The question here is at which biaxial strain in the (001) plane the band gap of ZrHf3O8 (I-42m) comes within 0.01 eV of 4.42 eV. I answered it with LDA calculations in VASP. All calculations start from structures that I relaxed earlier with r2SCAN. My runs can be set up at -2, -1, 0, +1 and +2 % and nowhere else.

A first calculation at 0 % gives 4.33 eV. Too low, but from one run alone I could not tell which way to move. A second run at +2 % gives 3.91 eV. The step took the result away from the target, so I tried -1 % instead, which gives 4.42 eV. This is within the tolerance, so I ended the search here.